To find the biaxial strain in the (10-10) plane at which TaNbCN (R3m) has a volume per atom of 11.51 Å³, within 0.03 Å³, a series of PET-OMat-S calculations was run in UPET 0.3.1. Only the settings -2, -1, 0, +1 and +2 % were available for the runs.

A first calculation at 0 % returns 11.24 Å³. At this point the result is too low. It is known that stretching a crystal usually gives it more volume. This points the search toward +1 %, where the value is 11.37 Å³. From the last two runs, a linear estimate puts the target at about +2.1 %. The closest setting available is +2 %, and there the result is 11.52 Å³. That value is close enough to the target of 11.51 Å³, and no further runs are needed.

The runs discussed above are summarized below, listed in the sequence in which they were made.

```
strain (%)	volume per atom (Å³)
0	11.24
1	11.37
2	11.52
```